Using PBEsol in VASP 6.6.1, we calculate the longitudinal speed of sound of 11 crystals that contain magnesium one after the other until one reaches 6.27 km/s within 0.10 km/s. The following table gives, for every candidate, the volume per atom known from earlier calculations.

```
candidate,structure,volume per atom (Å³)
MgZnO2,P-6m2,11.19
MgZnCd2Te4,Pm,32.39
Mg3SeS2,I-4m2,23.68
Mg2ZnCd2Te5,R3m,32.61
MgHg2Te2S,P3m1,30.78
Mg4ZnSnO6,P-3m1,10.37
SrMg2,P6_3/mmc,30.45
Mg2ZnCdS4,R-3m,17.63
MgTeO4,Cmcm,13.26
Mg5ZnSe6,Cmmm,19.92
MgZnAl4Se8,F-43m,21.55
```

The choice of the next candidate follows a trend seen in earlier results for crystals that contain magnesium: a larger volume per atom mostly comes with a lower longitudinal speed of sound. A first calculation, for MgHg2Te2S, returns 3.08 km/s. This result is too low, so we turn to a crystal with a smaller volume per atom: Mg4ZnSnO6, whose volume per atom is 10.37 Å³. It gives 6.95 km/s. A linear estimate from the last two results places the target near a volume per atom of 13.96 Å³. We take MgTeO4, the closest of those left at 13.26 Å³, and obtain 4.70 km/s. From a linear estimate through the last two points, the target requires a volume per atom near 11.24 Å³. The nearest remaining candidate is MgZnO2, at 11.19 Å³, which gives 6.88 km/s. After four runs, the search ends without a match. The results so far, together with the rule that guides the search, place the wanted crystal at a volume per atom between 11.19 Å³ and 13.26 Å³, but none of the untried candidates falls in that range. The closest result belongs to MgZnO2, at 6.88 km/s.